Question: at which strain along [001] under uniaxial stress does the density of TiAl8CuRh2 (Cmmm) reach 4.21 g/cm³, within 0.01 g/cm³? Answered by calculations with PBE in VASP. Restriction: the setting is limited to -1.5, 0, +1.5 and +3 %.

At +1.5 %, the first run gives 4.12 g/cm³. Result so far: too low. Known relation: stretching a crystal usually lowers its density. Next setting accordingly: -1.5 %. Value: 4.21 g/cm³. The result lies within the tolerance around the target 4.21 g/cm³. The search stops after two runs.